## The biaxial strain in the (10-10) plane at which GaInP2 (P3m1) reaches a target density

The question here is which biaxial strain in the (10-10) plane sets the density of GaInP2 (P3m1) to 4.40 g/cm³, within 0.01 g/cm³, and we answer it with MACE-MPA-0 calculations in MACE. The available settings are -2.25, -1.5, -0.75 and 0 %, and no others.

We start at 0 % and obtain 4.29 g/cm³. The value so far is too low. Since stretching a crystal usually lowers its density, the next run moves to -0.75 %, which gives 4.33 g/cm³. The last two runs, joined by a straight line, point to about -2.06 %. At -2.25 %, the nearest available setting, the result is 4.41 g/cm³. This lies within the tolerance of the target, so the search ends.